The task is to find the biaxial strain in the (11-20) plane at which Na5BrCl4 (R-3m) has a density of 2.41 g/cm³, within 0.01 g/cm³, using PBEsol in Quantum ESPRESSO 7.5. Calculations are available only at the following settings: -1.2, 0, +1.2 and +2.4 %.

The run at 0 % comes first and gives 2.45 g/cm³. It is known that stretching a crystal usually lowers its density. As the value is too high, the search moves to +1.2 % and obtains 2.41 g/cm³. The value falls inside the tolerance around the target, 2.41 g/cm³, and the search ends.